For ZnO (wurtzite), the strain along [0001] under uniaxial stress is to be found at which the volume per atom comes to 11.793 Å³ ± 0.008 Å³. Each setting is calculated with PBEsol in Quantum ESPRESSO 7.5. The possible settings for a run are limited to -1.5, 0, +1.5 and +3 %, so the answer has to be found among these values.

At +3 %, the starting point, the calculation gives 11.899 Å³.
So far the result is too high. It is known that stretching a crystal usually gives it more volume. The search therefore continues with 0 %, and the calculation returns 11.791 Å³.
The result lies close enough to the target of 11.793 Å³, and the search stops after two runs.
If the runs are interpolated, the setting for exactly 11.793 Å³ comes out at roughly +0.06 %.